Searching crystals of space group P1 for a given band gap

The goal is to find, among 9 crystals of space group P1, a crystal whose band gap is 1.911 eV to within 0.080 eV. The band gap was computed with r2SCAN in VASP, candidate by candidate. The crystal structures were relaxed beforehand with a different method, LDA. For each candidate, the mean atomic mass is already available:

```
candidate	mean atomic mass (u)
GeSeS	61.2
Sc2Al6Ga3InP12	39.5
Hf4SO7	71.5
ScAl6Ga3In2P12	42.4
MgZnCdHg3Te6	130.8
ZrHf3Te2S2O4	84.2
Zr3HfTe2S2O4	69.6
Li4TeSeO6	27.5
K2Li8TaNbO10	25.8
```

Looking at earlier results for crystals of space group P1, those with a higher mean atomic mass tend to have a smaller band gap. I used that to pick candidates. The first candidate is GeSeS, and its band gap comes out at 1.774 eV. Too low means going to a lower mean atomic mass. For ScAl6Ga3In2P12 (mean atomic mass 42.4 u) the result is 1.892 eV. It's within the tolerance, so this is the one. Total: two runs.